The aim was to find the strain along [0001] under uniaxial stress at which the mean nearest-neighbour distance of MgHgO2 (R-3m) reached 2.046 Å, within 0.002 Å. This was determined by calculations with r2SCAN in VASP. The available settings were limited to -1.2, 0, +1.2 and +2.4 %, and no runs were made at other values.

Starting at 0 %, the calculation returned 2.025 Å.

+2.4 % was tried next and gave 2.046 Å. It had been chosen because the value was too low and because stretching a crystal usually moves its atoms apart. The result lay within the tolerance around the target of 2.046 Å, so no further run was made.